The runs below search 12 crystals that contain germanium for one with a minimum direct gap of 1.487 eV, within 0.080 eV. Candidates are taken in turn, and each is calculated with WC in FLEUR MaX-R8.1. Structural relaxation was done in a separate, earlier step with PBEsol, and the values here were computed on the resulting structures. For every candidate, the mean atomic mass is known in advance and is listed in the following table.

| candidate | structure | mean atomic mass (u) |
|---|---|---|
| Zn2GeO3 | P6_3mc | 41.9 |
| Si3GeO8 | Cmmm | 23.7 |
| HfGe5N8 | R-3m | 46.7 |
| HfGeO4 | Cmmm | 52.5 |
| Si5GeN8 | R-3m | 23.2 |
| SiGe2 | I4_1/amd | 57.8 |
| SiGe | P-6m2 | 50.4 |
| TiNiGe | half-Heusler | 59.7 |
| Si3Ge | P-6m2 | 39.2 |
| ZnCdGeO4 | Imma | 44.9 |
| GePbSeS | R3m | 97.7 |
| GeO2 | P4_2/mnm | 34.9 |

For crystals that contain germanium, earlier results show that the mean atomic mass and the minimum direct gap mostly move in opposite directions, with a higher mean atomic mass usually meaning a smaller minimum direct gap. This pattern guided which candidates were tried. A first calculation, for Si3Ge, returns 0.639 eV. That result is too low, so the next candidate is a crystal with a lower mean atomic mass: Si5GeN8, whose mean atomic mass is 23.2 u. It gives 2.375 eV. The last two results, joined by a straight line, point to a mean atomic mass of about 31.4 u. Since GeO2 comes nearest among those left, with 34.9 u, it is calculated next and gives 1.528 eV. With this the search ended, since this crystal meets the target of 1.487 eV, after three runs in total.